This search seeks the biaxial strain in the (10-10) plane for which AlN (wurtzite) has a minimum direct gap of 5.448 eV, with a tolerance of 0.009 eV. Each run is an HSEsol calculation performed in the unnamed code. Structural relaxation was carried out beforehand with a different method, PBE. Calculations are available only at the following settings: -2.4, -1.6, -0.8 and 0 %.

The initial setting is 0 %. This gives 5.316 eV. The first run lay at the limit of the available settings, and its value is too low. Of the settings left, -1.6 % is taken next. The result is 5.447 eV. This is within the tolerance around the target, and no further runs are needed. The search required two runs in total.